Our goal is to find, among 11 films that contain gallium, a crystal with a band gap of 1.402 eV, to within 0.080 eV. The band gap is calculated with PBE in VASP, one candidate at a time. From earlier calculations, we already know the mean nearest-neighbour distance of each candidate:

| candidate | crystal structure | film | mean nearest-neighbour distance (Å) |
|---|---|---|---|
| Al5GaSb6(010) | Cm | 13.2 Å | 2.69 |
| Ga4InSb5(11-20) | R3m | 4.5 Å | 2.67 |
| Ga4SbAs2P(010) | Cm | 4.1 Å | 2.41 |
| GaAlP2(010) | Pmc2_1 | 20.2 Å | 2.36 |
| AlGaTlP3(010) | Imm2 | 6.0 Å | 2.42 |
| Ga3InO6(100) | – | 12 Å, In at the surface | 1.90 |
| GaPO4(100) | I-4 | 10.0 Å | 1.60 |
| Ga4Ni3(001) | C2/m | 13.9 Å | 2.41 |
| Ga6AsP5(100) | C2 | 11.8 Å | 2.37 |
| AlGa5P6(010) | Cm | 11.7 Å | 2.36 |
| Ga2Ni3Sb2(001) | C2/m | 5.1 Å | 2.46 |

Earlier results for films that contain gallium show that those with a larger mean nearest-neighbour distance mostly have a smaller band gap, and we use this to guide the choice.

We begin with Ga2Ni3Sb2(001). The calculation gives 0.000 eV. With the value below the target, Ga3InO6(100) is tried next for its smaller mean nearest-neighbour distance of 1.90 Å. The result is 2.004 eV. The result exceeds the target, so a larger mean nearest-neighbour distance is needed. GaAlP2(010) has 2.36 Å and gives 1.368 eV. So this crystal is the one we wanted, and we are done.